I want to find the biaxial strain in the (0001) plane at which the mean nearest-neighbour distance of Al5GaN6 (P31m) reaches 1.9083 Å, within 0.0010 Å, using SevenNet-l3i5+D3(BJ) calculations in SevenNet 0.13.0. My runs have to be done at one of -0.8, 0, +0.8 and +1.6 %.

Run 1 at -0.8 %: 1.8838 Å. Result is too low. From physics, stretching a crystal usually moves its atoms apart. Next I ran 0 %, and it gave 1.8930 Å. The linear estimate from the last two runs is about +1.33 %. I used +1.6 %, the closest setting, and got 1.9079 Å. Close enough to 1.9083 Å. Search done.

For the record, these are all the runs in the order they were made.

| strain (%) | mean nearest-neighbour distance (Å) |
|---|---|
| -0.8 | 1.8838 |
| 0 | 1.8930 |
| 1.6 | 1.9079 |